This memo sets out a search for the share of Se replaced by S giving Ga2TeSe (P-6m2) a mean nearest-neighbour distance of 2.485 Å within 0.002 Å, using PBE+D3(BJ) calculations in VASP 6.6.1. Runs are limited to 0, 25, 50, 75 and 100 %, and no intermediate settings are available.

A first calculation at 50 % yields 2.494 Å. The result exceeds the target, but one run cannot show the trend. A second run at 0 % gives 2.512 Å. On a linear estimate the target lies at roughly 75 %, so the next run was at 75 %. It gives 2.484 Å. That lies within tolerance, and no further runs are needed.